### Pressure as a handle on the density of MnCo3Ni (R3m)

Task: find the pressure at which the density of MnCo3Ni (R3m) reaches 9.62 g/cm³, within 0.01 g/cm³. Each trial is a PBEsol calculation in VASP 6.6.1. Keep in mind that calculations are possible at 0, 2, 4 and 6 GPa only.

A first calculation at 0 GPa yields 9.39 g/cm³. So far the result is too low, and it is known that pressure raises the density. The search therefore continues with 2 GPa and obtains 9.47 g/cm³. From a linear estimate based on the last two runs, the target lies near 5.7 GPa. The closest setting we can use is 6 GPa, giving 9.61 g/cm³. The target of 9.62 g/cm³ is now met within the tolerance, and the search is complete.